**Search among crystals that contain nitrogen for a target band gap**

The aim was to find which of 11 crystals that contain nitrogen had a band gap of 2.47 eV, within 0.10 eV. The band gap was calculated for one candidate at a time with PBE in SIESTA 5.4.2. All structures were taken from prior relaxations with r2SCAN.

The candidates and their known mean atomic masses are listed below.

| candidate | mean atomic mass (u) |
|---|---|
| Sc2Al2InN5 (C2/m) | 33 |
| MgGeN2 (R-3m) | 31 |
| ZrMoN2 (P-6m2) | 54 |
| Hf3N4 (I-43d) | 84 |
| HfSi5N8 (I-4) | 31 |
| YInN2 (P2_1/m) | 58 |
| TaVCN (Pmm2) | 64 |
| AlGaBN3 (P3m1) | 25 |
| AlB2PN2 (I-4m2) | 18 |
| ScAlN2 (P3m1) | 25 |
| NbWCN (Pmma) | 76 |

The search drew on earlier results for crystals that contain nitrogen, in which a higher mean atomic mass mostly coincided with a smaller band gap. The first calculation, for YInN2, returned 0.68 eV. The result lay below the target. The next candidate, AlGaBN3, had a lower mean atomic mass (25 u) and gave 2.88 eV. Since the value exceeded the target, Sc2Al2InN5 was chosen for its higher mean atomic mass of 33 u. Its result was 1.41 eV. Below target, so the search moved to a lower mean atomic mass: MgGeN2 (31 u) gave 2.42 eV. The match was found here, after four runs.